MgTe (zinc blende), bulk modulus. Want 43.3 GPa, within 0.6 GPa. Will scan share of Te replaced by Se. r2SCAN calculations in VASP. Settings are limited to 0, 25, 50, 75 and 100 %. Other values cannot be run.

First calculation at 25 % gives 40.6 GPa.

Under the target. A second setting is needed, 0 %. Result is 37.9 GPa.

By a straight line through the last two points, the target lies at about 50 %. The run at 50 %, the closest setting available, gives 43.4 GPa.

The result is within the tolerance. The search is finished after three runs.